We have 14 silver-doped crystals and want one with a substitution energy of 13.490 eV, within 0.400 eV. The substitution energy is calculated for one candidate at a time, with PBEsol using the unnamed plane-wave code.

For each candidate, the distance to the site's neighbours is known from earlier calculations:

\begin{tabular}{lrrr}
\hline
candidate & crystal structure & defect & mean distance to neighbours (Å) \\
\hline
AlCuPt2 & P4/mmm & Ag-doped, cell of 32 atoms & 2.744 \\
ThPd & Pnma & Ag-doped, cell of 32 atoms & 3.053 \\
PbTiO3 & P4mm & Ag-doped, cell of 40 atoms & 2.054 \\
TiAlCu2 & Heusler & Ag-doped, cell of 32 atoms & 2.662 \\
HfTiO4 & F-43m & Ag-doped, cell of 24 atoms & 1.980 \\
ZnSiN2 & Pna2\_1 & Ag-doped, cell of 32 atoms & 2.202 \\
Cd2SnSeS2 & I4mm & Ag-doped, cell of 30 atoms & 2.752 \\
HfN & rock salt & Ag-doped, cell of 54 atoms & 2.379 \\
MgCu2GeTe4 & I-42m & Ag-doped, cell of 40 atoms & 2.718 \\
PtMo3 & Pm-3n & Ag-doped, cell of 32 atoms & 2.784 \\
CuSn & NiAs type & Ag-doped, cell of 32 atoms & 2.735 \\
Cd2AsP3 & C2 & Ag-doped, cell of 24 atoms & 2.547 \\
MgTi2O5 & Cmcm & Ag-doped, cell of 48 atoms & 2.227 \\
Co2CuS4 & spinel & Ag-doped, cell of 28 atoms & 2.361 \\
\hline
\end{tabular}

Earlier results for silver-doped crystals show that those with a larger distance to the site's neighbours mostly have a lower substitution energy, and this guides the choice of candidates.

First we calculate Ag-doped MgCu2GeTe4 and obtain 0.084 eV. Below the target: a smaller distance to the site's neighbours is needed, and Ag-doped HfTiO4, at 1.980 Å, gives 13.582 eV. Since the result lies within the tolerance of the target, this is the crystal we were searching for.